The aim here is to find which of 11 crystals that contain phosphorus has a band gap of 1.617 eV within 0.050 eV, calculating the band gap with PBE0@PBE in GPAW 26.7.0 for one candidate at a time. The calculations start from structures that had already been relaxed with PBEsol.

The following table gives the known mean atomic mass of each candidate.

| candidate | structure | mean atomic mass (u) |
|---|---|---|
| Ba2PbP2 | Cmc2_1 | 109 |
| Al6As5P | Cm | 47 |
| Al2InAs2P | Cm | 58 |
| Sn4P4I3Br | Cm | 88 |
| Pb3P2O8 | R-3m | 62 |
| GaAsP2Se6 | P2_1 | 68 |
| In2AsP | P-4m2 | 84 |
| In2BP3 | I-4m2 | 56 |
| Na9Sb2P | Immm | 40 |
| AlGa3In2P6 | Cm | 54 |
| BaNa3Sr2P3 | Amm2 | 53 |

The choice of candidates was guided by a trend seen earlier for crystals that contain phosphorus: where the mean atomic mass is higher, the band gap is mostly smaller.

The first calculation, for Sn4P4I3Br, gives a band gap of 1.548 eV. To raise the value, the search moves to a lower mean atomic mass and takes In2AsP (84 u), which gives 1.410 eV. That In2AsP moves the result away from the target shows that the mean atomic mass is not the only factor at work, and the search carries on. As the result falls short of the target, GaAsP2Se6, with a lower mean atomic mass of 68 u, is calculated next and gives 1.621 eV. This is the crystal the search was looking for, so no further candidates were examined.